The question here is at which biaxial strain in the (001) plane the mean nearest-neighbour distance of Cu2ZnSnS4 (I-4) comes within 0.001 Å of 2.308 Å. I answered it with PBEsol calculations in VASP. I can only run the calculation at the following settings: -1, 0, +1 and +2 %.

At 0 %, the first run gives 2.302 Å. So far the value is too low. Since stretching a crystal usually moves its atoms apart, I moved to +1 %, which gives 2.308 Å. I stopped here: +1 % gives 2.308 Å, which meets the target.